Using r2SCAN+D3(BJ)-ATM in the unnamed plane-wave code, the maximum zone-centre phonon frequency without LO shift is calculated candidate by candidate until one of the 13 crystals of three elements comes within 30 cm⁻¹ of 175 cm⁻¹. For each candidate, the mean nearest-neighbour distance is already known from earlier calculations:

| candidate | structure | mean nearest-neighbour distance (Å) |
|---|---|---|
| Zn2CdTe3 | I-4m2 | 2.6739 |
| Al2SbAs | P3m1 | 2.5162 |
| KMgF3 | cubic perovskite | 2.1484 |
| LiTaS3 | R3c | 2.3624 |
| ZnCdO2 | P-4m2 | 2.0298 |
| KNbO3 | P4mm | 2.0924 |
| LiNbS3 | R3c | 2.3451 |
| Si3SnO8 | Immm | 1.7954 |
| Hf3Ge3N8 | Imm2 | 1.9602 |
| NbAlO4 | Pbcn | 1.8804 |
| W3SeS5 | Cm | 2.4183 |
| LaGaAu | P6_3/mmc | 2.8619 |
| NbMoS4 | P-6m2 | 2.4379 |

Earlier results for crystals of three elements show that those with a larger mean nearest-neighbour distance mostly have a lower maximum zone-centre phonon frequency without LO shift. This guides the choice of candidates.

For ZnCdO2, the first candidate, the result is 515 cm⁻¹. With the result too high, NbMoS4 follows, having a larger mean nearest-neighbour distance of 2.4379 Å. It gives 452 cm⁻¹. The result exceeds the target. Moving to a larger mean nearest-neighbour distance, the next candidate is LaGaAu (2.8619 Å), which gives 177 cm⁻¹. Here the search is complete. This is the crystal that matches 175 cm⁻¹.